The aim is a lattice parameter c of 14.8574 Å for Hf5SiN8 (R-3m), within 0.0200 Å, by changing the pressure. Each setting was calculated with MACE-MPA-0, using MACE 0.3.16. One thing to be aware of is that the setting cannot be varied freely. Runs are possible at 0, 5, 10 and 15 GPa and at no other values.

I started at 5 GPa, which gives 14.7065 Å.

The current result is too low, and pressure usually shortens the lattice parameters. Putting those two together, the next setting to try was 0 GPa. It gave 14.8475 Å.

This result is within the tolerance, which ends the search.